### Locating the share of Ca replaced by Mg that sets the refractive index of Ca3N2 (R-3c)

We searched for the share of Ca replaced by Mg at which the refractive index of Ca3N2 (R-3c) equals 2.447 to within 0.002. All runs used r2SCAN as implemented in the unnamed code. The accessible settings are restricted to 0, 33.3, 83.3 and 100 %.

The initial run at 100 % resulted in 2.324. Starting at the limit of the range, the first run gave too low a value. The remaining settings all lie on one side of it. Of these, 83.3 % comes next. Its run gives 2.381. The last run approached the target but did not reach it. The next run, further along at 33.3 %, yielded 2.447. This lies within the tolerance of the target value. No further runs are needed.